For GaCd2AgS4 (I-42m), we search for the share of S replaced by Se that brings the density to 5.582 g/cm³, within 0.040 g/cm³. Each run uses r2SCAN in the unnamed code. The available runs use 0, 25, 50, 75 and 100 %, and nothing lies in between.

At 25 %, the first calculation yields 4.947 g/cm³. Too low, and with only one run we cannot yet choose a direction. At 50 %, the second run yields 5.171 g/cm³. A linear estimate gives about 96 %. Since 100 % is the nearest available setting, we run it and get 5.556 g/cm³. The result falls within the tolerance, which completes the search.